This memo records a search for the biaxial strain in the (001) plane at which Ga2AsP (P-4m2) has a mean nearest-neighbour distance of 2.391 Å, within 0.001 Å, using PET-MAD-S 1.6+D3(BJ) in UPET 0.3.1. The set of permitted settings is 0, +0.75, +1.5 and +2.25 %. Runs outside this set are not possible.

A first calculation at +2.25 % returns 2.403 Å.

Status: too high. Because stretching a crystal usually moves its atoms apart, the search moves to +0.75 %, which yields 2.389 Å.

With the target between the results at +0.75 % and +2.25 %, the intermediate setting +1.5 % is run next and gives 2.396 Å.

The results for the adjacent settings +0.75 % and +1.5 % enclose 2.391 Å, yet each lies outside the tolerance. The closest result belongs to +0.75 % and amounts to 2.389 Å. Joining the two results by a straight line gives an estimate of about +0.96 % for the target.